At which pressure does the lattice parameter a of AlP (zinc blende) reach 5.4089 Å, within 0.0030 Å? LDA calculations in CP2K 2026.2 answer this. No setting other than 0, 1, 2 and 3 GPa can be run.

At 0 GPa, the first run yields 5.4290 Å.

The value so far is too high. Since pressure usually shortens the lattice parameters, the next run uses 2 GPa, which gives 5.3901 Å.

The linear estimate from the last two runs is about 1.0 GPa. The closest setting available is 1 GPa, which gives 5.4091 Å.

This matches the target within the tolerance. The search ends here, after three runs.

The complete list of runs, in the sequence they were carried out, is given here.

```
pressure (GPa)   a (Å)
0               5.4290
2               5.3901
1               5.4091
```